Screening crystals that contain zirconium for a crystal with a given maximum zone-centre phonon frequency without LO shift

Among 12 crystals that contain zirconium, we look for one with a maximum zone-centre phonon frequency without LO shift of 788.95 cm⁻¹, to within 10.00 cm⁻¹. Calculations use SevenNet-0 in SevenNet 0.13.0, one candidate per run. We start from the mean nearest-neighbour distance of each candidate, known from earlier calculations:

```
candidate           mean nearest-neighbour distance (Å)
BaZrTiSnO6 (P4mm)                                 2.093
Sr3ZrRhO7 (I4mm)                                  2.169
ZrHfN2 (P-3m1)                                    2.278
ZrTi2PbO6 (R32)                                   2.062
ZrHfCO (P4/mmm)                                   2.305
Zr2HfSiO8 (I-4)                                   1.894
ZrTiSi2 (Pmn2_1)                                  2.539
SrLiLaZr3O9 (P3m1)                                2.123
BaZrAl2O6 (Imm2)                                  2.006
ZrTiSn2O6 (P4mm)                                  2.014
ZrInCN (P4/mmm)                                   2.328
La2ZrPbO6 (R-3)                                   2.225
```

Among crystals that contain zirconium, a larger mean nearest-neighbour distance has mostly gone with a lower maximum zone-centre phonon frequency without LO shift in earlier results, and this guides which candidate we try.

The first candidate is ZrInCN, with a maximum zone-centre phonon frequency without LO shift of 512.01 cm⁻¹. That's too low, so next is a crystal with a smaller mean nearest-neighbour distance: BaZrAl2O6, at 2.006 Å. It gives 740.98 cm⁻¹. A straight line through the last two results puts the target at a mean nearest-neighbour distance of about 1.939 Å. Of the remaining candidates, Zr2HfSiO8 comes closest, with 1.894 Å, and gives 791.56 cm⁻¹. The value is within the tolerance, so the search ends with this crystal after three runs.